## Screening crystals of space group C2 for a target band gap

The question was which of these 11 crystals of space group C2 has a band gap of 5.12 eV, give or take 0.20 eV. I ran the candidates one by one with PBE in VASP. Here is the mean nearest-neighbour distance of each candidate from earlier calculations.

| candidate | mean nearest-neighbour distance (Å) |
|---|---|
| Ti3Sn3S2O2 | 2.2599 |
| HfSi3O8 | 1.6529 |
| Si4Ge6SnPb | 2.4878 |
| LiAlAs2O7 | 1.7507 |
| Ag6TeSI2 | 2.6879 |
| Zr2GeO6 | 1.8495 |
| Ti2GeO6 | 1.7840 |
| K6TaNbS16 | 2.4111 |
| GeSe4C | 2.0928 |
| YScAl2In2N6 | 2.1503 |
| Hf2GeO6 | 1.8404 |

The choice follows a trend seen for crystals of space group C2: where the mean nearest-neighbour distance is larger, the band gap is mostly smaller.

1. First up was LiAlAs2O7. The result was 3.05 eV.
2. That falls short. A crystal with a smaller mean nearest-neighbour distance should help, so I ran HfSi3O8, whose mean nearest-neighbour distance is 1.6529 Å. It gave 5.10 eV.

This one fits, so I stopped here.